### Search for a target mean nearest-neighbour distance in a set of crystals that contain sulfur

Among 15 crystals that contain sulfur, a crystal with a mean nearest-neighbour distance of 2.125 Å, within 0.040 Å, is sought. The candidates are calculated individually with PBE in Quantum ESPRESSO. The table below gives the known mean atomic mass for every candidate.

| candidate | structure | mean atomic mass (u) |
|---|---|---|
| ZnCdGeS4 | Imma | 54 |
| LiAuS2 | P-1 | 67 |
| Hf2Si2SO7 | Cm | 46 |
| TaTeS | F-43m | 114 |
| Zn4CdS5 | I-4m2 | 53 |
| Zn2Hg3PbS6 | P3m1 | 94 |
| In3Te2S | P-3m1 | 105 |
| TiSO | Cmmm | 32 |
| HgSnTeS | P4/mmm | 120 |
| Li2CS3 | P6_3/mcm | 20 |
| ScTlS2 | P6_3/mmc | 78 |
| BaS | rock salt | 85 |
| SnPb3Te2S2 | P4/mmm | 132 |
| CdZnS2 | R-3m | 60 |
| LiCo2S4 | spinel | 36 |

In earlier results for crystals that contain sulfur, the mean atomic mass and the mean nearest-neighbour distance mostly rise together, so that a higher mean atomic mass tends to accompany a larger mean nearest-neighbour distance. This informs the choice of candidate. The search starts with ZnCdGeS4, and the result is 2.454 Å. The result is too high, so a crystal with a lower mean atomic mass is taken next: TiSO, with a mean atomic mass of 32 u. It gives 2.115 Å. This crystal therefore meets the requirement, and the search concludes after two runs.